## Choice of the pressure for a prescribed density of states near the Fermi level of ScPb2PS6 (Fm-3m)

Objective: the pressure at which ScPb2PS6 (Fm-3m) has a density of states near the Fermi level of 0.461 states/eV per atom, to within 0.004 states/eV per atom. Method: PBEsol as implemented in GPAW. Calculations are available only at the following settings: 0, 2, 4 and 8 GPa.

Starting at 4 GPa, the calculation returns 0.412 states/eV per atom. Too low. To determine the trend, a second run is made at 8 GPa, yielding 0.381 states/eV per atom. A linear fit to the two most recent results places the target near −2.3 GPa. At 0 GPa, the nearest setting available, the result is 0.461 states/eV per atom. This lies within the tolerance, and the search ends.